Which pressure gives HfWCN (R3m) a Fermi velocity of 6.76 ×10⁵ m/s, to within 0.02 ×10⁵ m/s? We find out by calculating with PBE in CP2K 2026.2. The settings we can actually compute are 0, 5, 10 and 15 GPa, and that is the full list.

The first run, at 0 GPa, gives 6.48 ×10⁵ m/s. Starting at an end of the range, we get a value that is too low. That leaves one direction to search in. 10 GPa comes next and gives 6.76 ×10⁵ m/s. This one lands close enough to 6.76 ×10⁵ m/s, inside the tolerance, and the search ends.